**Which of the crystals with the wurtzite structure has the band gap we want?**

There are 12 crystals with the wurtzite structure to choose from, and the target is a band gap of 3.35 eV, within 0.20 eV. Each candidate gets its own HSE06 calculation in the unnamed code. Before these calculations, the crystal structures had been relaxed with PBE.

For every candidate, the mean atomic mass is known in advance, as follows.

```
candidate  mean atomic mass (u)
CuBr                       71.7
ZnTe                       96.5
WN                         98.9
CuI                        95.2
GeSn                       95.7
AlSb                       74.4
CdTe                      120.0
BN                         12.4
InAs                       94.9
GaN                        41.9
TaN                        97.5
AlN                        20.5
```

Among crystals with the wurtzite structure, a higher mean atomic mass has mostly gone together with a smaller band gap in earlier results, and that pattern guides the search. The first candidate is BN, and its band gap comes out as 6.57 eV. Above the target, then. Next in line is CuBr, chosen for its higher mean atomic mass of 71.7 u, and it gives 2.20 eV. Since the value is below the target, GaN follows, its mean atomic mass of 41.9 u being lower. It returns 2.95 eV. A straight line through the last two results puts the target at a mean atomic mass of about 26.0 u. Of the candidates left, AlN comes nearest (20.5 u), and it gives 5.40 eV. After four runs, the search ends without a match. Judging by the results so far and the rule that steered the search, the crystal being sought should have a mean atomic mass between 20.5 u and 41.9 u, yet none of the untried candidates falls in that range. The nearest result came from GaN, at 2.95 eV.